We seek the biaxial strain in the (110) plane that brings the band gap of BaSrZr2O6 (P4/mmm) to 5.007 eV, within 0.006 eV, using HSE06@PBE calculations in GPAW 26.7.0. Structural relaxation was done separately, with PBE. The admissible settings are -2.4, -1.6, -0.8 and 0 %, and no others.

Run 1 (-0.8 %): 5.025 eV. Above the target, with no direction known from a single run. Run 2, at -1.6 %: 4.993 eV. Search ended without a match. Adjacent settings -1.6 % and -0.8 % bracket 5.007 eV, yet neither is within the tolerance. The nearer result is that of -1.6 %, 4.993 eV. By linear interpolation, the target would be reached at about -1.25 %.